## Finding the share of In replaced by Al that gives In5Sb2P3 (Cm) a chosen lattice parameter a

Our question: at what share of In replaced by Al does the lattice parameter a of In5Sb2P3 (Cm) reach 13.963 Å, within 0.030 Å? We answer it with PET-MAD-S 1.6 calculations in UPET 0.3.1. Runs are possible at 0, 40, 60, 80 and 100 %, and at no other setting.

Our starting point is 40 %. There the value is 14.048 Å.

We are too high, and one point says nothing about the slope. Next we run at 60 %, and get 13.895 Å.

So the available settings are not fine enough. The target of 13.963 Å falls between the results for 40 % and 60 %, two neighbours, and both miss. The closer result is for 60 %: 13.895 Å. A linear estimate places the target at about 51 %.